For BN (zinc blende), we vary the biaxial strain in the (110) plane until the minimum direct gap matches 7.89 eV to within 0.04 eV, calculated with PBEsol in VASP. Only the settings 0, +1, +2 and +3 % are admissible for the calculations.

Starting from 0 %, the calculation gives 8.79 eV. The first run used a setting at one end of the available range and gave a value above the target, so only settings on one side remain. The next run, at +1 %, gives 8.48 eV.

The last two results, joined by a straight line, meet the target at roughly +2.9 %. At +3 %, the nearest setting, the calculation yields 7.91 eV. No further adjustment is required, as this result meets the tolerance.